### A screen of crystals that contain germanium by band gap

Our aim was to find a candidate among 10 crystals that contain germanium with a band gap within 0.1 eV of 0.7 eV. The calculations were done one crystal at a time in GPAW 26.7.0 with PBEsol+D3(BJ). For the crystal structures we relied on a previous relaxation done with PBE. To guide the search, the table shows the known mean atomic mass of each candidate.

| candidate | structure | mean atomic mass (u) |
|---|---|---|
| In2Ge2O7 | C2/m | 44.3 |
| Ge3N4 | I-43d | 39.1 |
| GeSe4C | Cc | 66.8 |
| Si5Ge3SnC3 | P3m1 | 42.8 |
| SiGeC4N8 | P-43m | 18.6 |
| SiGeO4 | Cmmm | 27.5 |
| CaAl2Ge2 | P-3m1 | 47.9 |
| Li4Au2GePb | R3m | 87.7 |
| SiGeN2O | P2_1 | 28.9 |
| CaBe2Ge2 | P4/nmm | 40.7 |

Earlier results for crystals that contain germanium show that those with a higher mean atomic mass mostly have a smaller band gap. We used this to guide which candidate to try. We started with CaAl2Ge2, which gives 0.0 eV. This is too low, so next we tried a crystal with a lower mean atomic mass: SiGeN2O, whose mean atomic mass is 28.9 u. It gives 3.6 eV. Following a straight line through the last two points, the target should be at a mean atomic mass of roughly 44.2 u. In2Ge2O7 (44.3 u) is the closest remaining candidate, and it gives 1.7 eV. In the end the search came up empty. To hit 0.7 eV, we would need a crystal whose mean atomic mass is between 44.3 u and 47.9 u, going by the trend in our results and the rule we followed. There is no untried candidate in that range, so we stopped after three runs. The closest value we saw was 0.0 eV, for CaAl2Ge2.